The bulk modulus of crystals that contain selenium: a search for a given value

Of 11 crystals that contain selenium, the aim was to identify one with a bulk modulus of 40 GPa, to within 2 GPa. The bulk modulus was obtained with MACE-MPA-0 in MACE 0.3.16, candidate by candidate. Values of the volume per atom for all candidates came from earlier calculations and are shown below.

| candidate | structure | volume per atom (Å³) |
|---|---|---|
| HfWTe2Se2 | P2/m | 25.912 |
| MgZn2HgSe2S2 | Ima2 | 24.422 |
| Mg4Se3S | Pm-3m | 20.084 |
| GeSe4C | Cc | 28.637 |
| Si3GeP4SeO | P1 | 20.296 |
| Ta4InTe4Se4 | F-43m | 26.813 |
| CdHgTeSe | I-4m2 | 33.776 |
| BeSe | zinc blende | 17.767 |
| CdCu2SnSe3S | Cm | 24.404 |
| Ta3SeS3 | Cm | 18.122 |
| Cu2HgSiSe4 | I-42m | 23.392 |

Among crystals that contain selenium, earlier results had shown that a larger volume per atom was mostly accompanied by a lower bulk modulus. I used this to choose the next candidate.

The first candidate was Cu2HgSiSe4, whose bulk modulus came out as 57 GPa. This was too high, so a crystal with a larger volume per atom was tried next: Ta4InTe4Se4, with a volume per atom of 26.813 Å³. It gave 53 GPa. The result was too high. A candidate with a larger volume per atom was therefore chosen, GeSe4C at 28.637 Å³, and it gave 13 GPa. The closest value obtained was 53 GPa, for Ta4InTe4Se4. The results up to that point, read together with the rule used to choose candidates, indicated that the wanted crystal would have a volume per atom between 26.813 Å³ and 28.637 Å³. Because no remaining candidate had a volume per atom within that range, the search was concluded after three runs without a match.